Among 9 crystals of two elements, a density of 3.4 g/cm³, within 0.2 g/cm³, is sought. Each candidate is calculated in turn with PBE in the unnamed plane-wave code. The following table gives the known mean atomic mass of each candidate.

```json
[
  {"candidate": "ScH5", "structure": "P6/mmm", "mean atomic mass (u)": 8.3},
  {"candidate": "Eu3Si", "structure": "Cu3Au type", "mean atomic mass (u)": 121.0},
  {"candidate": "Ca4Pt3", "structure": "Pm-3m", "mean atomic mass (u)": 106.5},
  {"candidate": "Sc5S", "structure": "P-3m1", "mean atomic mass (u)": 42.8},
  {"candidate": "LiH", "structure": "CsCl type", "mean atomic mass (u)": 4.0},
  {"candidate": "Ta2H3", "structure": "P4/mbm", "mean atomic mass (u)": 73.0},
  {"candidate": "SiCl3", "structure": "R-3", "mean atomic mass (u)": 33.6},
  {"candidate": "Si4P", "structure": "P6/mmm", "mean atomic mass (u)": 28.7},
  {"candidate": "AgAs", "structure": "rock salt", "mean atomic mass (u)": 91.4}
]
```

Earlier results for crystals of two elements show that a higher mean atomic mass mostly goes with a higher density. This guides the choice of candidates. Ta2H3 is calculated first and gives 12.8 g/cm³. This is too high, so the next candidate has a lower mean atomic mass: LiH, with 4.0 u. It gives 0.8 g/cm³. The last two results, joined by a straight line, suggest a mean atomic mass of about 18.9 u. The nearest candidate still available is Si4P at 28.7 u. It gives 2.1 g/cm³. Following a linear estimate, the target should lie at a mean atomic mass of about 53.4 u. No remaining crystal is closer to this than Sc5S, at 42.8 u. Its result is 3.1 g/cm³. No crystal met the search. The wanted mean atomic mass, inferred from the results and the rule guiding the search, lies between 42.8 u and 73.0 u. No remaining candidate has a value in that range. The result nearest to it was Sc5S's, 3.1 g/cm³.